Picking a candidate from crystals that contain zinc by bulk modulus

This memo tracks a search through 10 crystals that contain zinc for a bulk modulus of 42 GPa, within 5 GPa. Each candidate is run separately with PBEsol in the unnamed code. Here is the volume per atom of each candidate, taken from earlier calculations:

| candidate | volume per atom (Å³) |
|---|---|
| Y3ZnN (Pm-3m) | 20.95 |
| Zn2CdHgSe4 (Pm) | 25.29 |
| Mg5Zn2O7 (C2/m) | 9.46 |
| Mg3ZnCd2Te6 (P31m) | 32.65 |
| ZnSnBiP (I2_12_12_1) | 27.55 |
| Mg4Zn3CdTe8 (R3m) | 31.35 |
| MgZn5S6 (Pmm2) | 19.74 |
| ZnPdRuPb (P4mm) | 16.04 |
| CaZnO2 (R-3m) | 11.45 |
| MgZn4O5 (C2/m) | 9.63 |

For crystals that contain zinc, earlier results point to a trend: as the volume per atom goes up, the bulk modulus mostly goes down. So a larger volume per atom suggests a lower bulk modulus, and we pick accordingly.

1. The first candidate is Mg5Zn2O7, and its bulk modulus comes out at 165 GPa.
2. Since the value is too high, we try ZnSnBiP, which has a larger volume per atom of 27.55 Å³. Result: 53 GPa.
3. Linear estimate from the last two results: a volume per atom of about 29.33 Å³. Among the candidates left, Mg4Zn3CdTe8 is closest (31.35 Å³) and gives 41 GPa.

The search is done, since this crystal is the match. Total: three runs.